## Which of the crystals that contain tin has the wanted Debye temperature

Among 12 crystals that contain tin, we looked for one with a Debye temperature of 222.6 K, within 10.0 K. The Debye temperature was calculated with PET-MAD-S 1.6 in UPET, candidate by candidate.

We already had the mean atomic mass of all candidates. Here it is.

| candidate | structure | mean atomic mass (u) |
|---|---|---|
| Ni3Sn2Te2 | R-3m | 96 |
| Si4GeSn | C222_1 | 51 |
| Si7Sn | I-42m | 39 |
| ZnCdSn6Te8 | I4/mmm | 119 |
| Cu4AgSn | F-43m | 80 |
| Ag3Pd3Sn2 | Pmm2 | 110 |
| ZnSnAsP | I2_12_12_1 | 72 |
| Si2GeSn5 | I-42m | 90 |
| LaIn2Sn | P4/mmm | 122 |
| Si3Ge2SnC2 | Cm | 47 |
| MgSnN2 | R3m | 43 |
| Ge3SnF8 | C2 | 41 |

The choice followed earlier results for crystals that contain tin. In these, the Debye temperature was mostly lower where the mean atomic mass was higher. ZnSnAsP was calculated first. The Debye temperature was 306.1 K. The result was above the target. We chose Ni3Sn2Te2, whose mean atomic mass was higher at 96 u. It gave 220.0 K. This was the one. It met the target of 222.6 K, and the search ended after two runs.